Here we search for the share of Cr replaced by Pt that gives CrSe2 (single layer) a maximum atomic spin moment of 2.527 μB, within 0.005 μB. Each run is a calculation with PBE in GPAW. Only the settings 0, 25, 50 and 75 % can be used for the runs, so we have to pick from this list.

The calculation at 75 % comes first and gives 2.537 μB.

Here is what we know so far: the first run used the end of the range, and its value is too high. The remaining settings all lie on one side of it. Trying 25 % next, we get 2.442 μB.

The target lies between the results at 25 % and 75 %, so the next run is at 50 %, which lies between them. It gives 2.514 μB.

The settings 50 % and 75 % are neighbours, and the target of 2.527 μB lies between their results, but neither result is within the tolerance. The closest is 75 %, with 2.537 μB. A straight line between the two results reaches the target at about 64 %.